Setting the lattice parameter c of ZrHfGa2P4F2 (Imm2) by pressure

For ZrHfGa2P4F2 (Imm2), the pressure is sought that brings the lattice parameter c to 6.3067 Å, within 0.0200 Å, using PBEsol calculations in the unnamed code. Calculations are available only at 0, 2, 4 and 6 GPa.

The search starts at 0 GPa, which gives 6.6151 Å. It is known that pressure usually shortens the lattice parameters. The value so far is too high, so the search continues with 2 GPa, which yields 6.5502 Å. Still short of the target after a step in the right direction. Going on to 6 GPa gives 6.3043 Å. That result meets the target of 6.3067 Å within the tolerance. The search stops after three runs. By interpolation, the setting for exactly 6.3067 Å is about 5.96 GPa.